# Picking one of the crystals of three elements by its maximum zone-centre phonon frequency without LO shift

Which crystal should we pick? The candidates are 11 crystals of three elements. The goal is a maximum zone-centre phonon frequency without LO shift of 631.02 cm⁻¹, within 20.00 cm⁻¹. We compute the maximum zone-centre phonon frequency without LO shift of each candidate separately, with PET-OMAD-S in UPET.

We already know the mean atomic mass for every candidate. Here it is:

```
candidate,structure,mean atomic mass (u)
MgCu2N2,P-3m1,35.9
Mo2SiC,P-6m2,58.0
Y2Sc3N5,I4/mmm,38.3
ScAuSi,half-Heusler,90.0
InAlN2,I-42d,42.5
VGaO4,Cmmm,30.8
Sc2AlN3,Cmc2_1,26.5
Ga4SbAs3,P-43m,78.2
TaNbRu2,Heusler,119.0
LuZnSn,half-Heusler,119.7
TaNbN2,P3m1,75.5
```

Among crystals of three elements, a higher mean atomic mass mostly goes with a lower maximum zone-centre phonon frequency without LO shift. This guides our choice. We start with InAlN2. The result is 686.65 cm⁻¹. Above the target, so the next candidate should have a higher mean atomic mass. Mo2SiC, at 58.0 u, gives 636.17 cm⁻¹. We have found the crystal we were looking for. The search is over.